Objective: a strain normal to the plane of 0.977 % ± 0.200 % for Ti3Co3SiGe2 (P-6), reached by adjusting the biaxial strain in the (0001) plane. Method: PBEsol, run in VASP. No settings other than -2, -1, +1 and +2 % can be run.

Starting at +2 %, the result is −2.087 %. The result so far is too low, and a crystal that is stretched in a plane usually gets thinner across it. On that basis the search continues with +1 %, which returns −1.004 %. A straight line through the two latest points meets the target near −0.8 %, so −1 % is chosen. Result: 1.000 %. This is within tolerance of the target, and the search ends.

For reference, the following table gives every run made so far, in chronological order.

```
strain (%)	normal strain (%)
2	-2.087
1	-1.004
-1	1.000
```